Target: a lattice parameter c of 4.8902 Å for Al2Cu (I4/mcm), with a tolerance of 0.0100 Å. We vary the share of Al replaced by Sb and calculate each case with r2SCAN+SOC in the unnamed code. Only 0, 3.12, 6.25 and 25 % are possible settings for a run here.

Run one, at 0 %: 4.8074 Å.

The first run used a setting at the end of the range. Its result was too low. Only settings on one side remain. The next run uses 3.12 %. It gives 4.8582 Å.

A linear estimate through the last two runs points to about 5.1 %. We run the nearest setting, 6.25 %, and obtain 4.8887 Å.

This is close enough to 4.8902 Å, within the tolerance. The search ends after three runs.